**Ga5Sb2As3 (R3m): finding the biaxial strain in the (0001) plane that gives a chosen strain normal to the plane**

The question here is at which biaxial strain in the (0001) plane the strain normal to the plane of Ga5Sb2As3 (R3m) reaches 0.82 %, within 0.08 %. We answer it with SevenNet-0 calculations in SevenNet 0.13.0. We were able to run the calculations at -1, -0.5, +0.5 and +1 %, and at no other settings.

A first calculation at +1 % gives a value of -0.73 %.

Because a crystal that is stretched in a plane usually gets thinner across it, a result that is too low tells us which side of the range to try next. We therefore choose -0.5 % and obtain 0.39 %.

From a straight line through the latest two values, the target falls at roughly -1.08 %. Running the nearest setting, -1 %, gives 0.78 %.

This is within the tolerance, and the search ends with three runs in total.